This search looks for the share of In replaced by Ga at which the density of AlIn3O6 (R3) comes to 6.261 g/cm³, within 0.040 g/cm³. Each run uses r2SCAN+rVV10 in the unnamed code. Only the values 0, 33.3, 66.7 and 100 % can be sampled in the calculations.

The starting point is 0 %. It gives 6.790 g/cm³. Run one used the outermost setting, and the value came out too high. The remaining settings are all on one side. The search moved to 33.3 %. This run gave 6.680 g/cm³. The value moved toward the target but did not reach it. The next run goes further, to 66.7 %. It gives 6.258 g/cm³. This value is close enough to the target. The search is complete after three runs.